## The lattice parameter a of Ba2CuTeSe6 (I4/m) as a function of pressure

Using PBEsol in CP2K 2026.2, we search for the pressure at which Ba2CuTeSe6 (I4/m) has a lattice parameter a of 6.7238 Å, to within 0.0020 Å. Calculations are available only at 0, 0.5, 1 and 1.5 GPa.

The first run, at 0 GPa, gives 6.7552 Å. It is known that pressure usually shortens the lattice parameters. As the result was too high, the search moved to 0.5 GPa and obtained 6.7387 Å.

From the last two runs, a linear estimate puts the target at about 0.95 GPa. The closest available setting is 1 GPa, which gives 6.7231 Å. With this, the search for 6.7238 Å is complete after three runs.